Target: a shear modulus of 113 GPa, within 5 GPa, among 11 crystals of three elements. Each candidate is calculated in turn with PBE in VASP. The table lists the mean nearest-neighbour distance of the candidates, taken from earlier calculations.

```
candidate         structure  mean nearest-neighbour distance (Å)
BaSrCl4              P4/mmm                               3.0961
CsBaI3     cubic perovskite                               3.6747
CaMgTe4              P2_1/c                               2.8867
Zn3Ga2O6                R3m                               1.9810
Sc4InN5                I4/m                               2.2146
Cd2TeSe                 R3m                               2.7317
CaTaO3     cubic perovskite                               2.1795
Ti3GaN4               Pm-3m                               2.1374
GeSnS2                  R3m                               2.6809
NbVC2                P4/mmm                               2.1668
Li2ZrN2               P-3m1                               2.1222
```

Among crystals of three elements, a larger mean nearest-neighbour distance has mostly gone with a lower shear modulus in earlier results. The search uses this as a guide.

The shear modulus of CaMgTe4, the first candidate, comes out as 15 GPa.

This is too low, so a crystal with a smaller mean nearest-neighbour distance is next: Li2ZrN2, at 2.1222 Å. It gives 114 GPa.

The result meets the target of 113 GPa within tolerance, and the search ends with this crystal after two runs.